The minimum direct gap of ZrSnPb2O6 (Pmm2) was calculated with CP2K at the PBE level for several values of the biaxial strain in the (001) plane, until a value of 1.833 eV was reached within 0.004 eV. The available settings are restricted to -1, -0.5, 0, +0.5 and +1 %.

At +0.5 %, a value of 1.807 eV was obtained. A second run at +1 % was made to determine the direction, since the first value was too low. It yielded 1.776 eV. The target is reached at about +0.08 % according to a straight line through the last two results. At 0 %, the closest available setting, 1.835 eV was found. This result agrees with the target within the tolerance, so that no further runs were required.